## Finding the pressure that gives Sc2CdSnO6 (P-6m2) its desired lattice parameter c

At which pressure does the lattice parameter c of Sc2CdSnO6 (P-6m2) reach 12.1312 Å, within 0.0300 Å? Calculations with MACE-MPA-0 in MACE are used to answer this question. Within this study, a crystal can be computed at 0, 3, 6 and 9 GPa only.

The first run, at 0 GPa, gives 12.5353 Å. It is well established that pressure usually shortens the lattice parameters. As the current result was too high, the setting 3 GPa was the sensible next choice, and it returned 12.2996 Å. A linear estimate from the two most recent results points to roughly 5.1 GPa. The closest setting that can be used is 6 GPa, and it yields 12.1220 Å. The result falls within the tolerance, which concludes the search.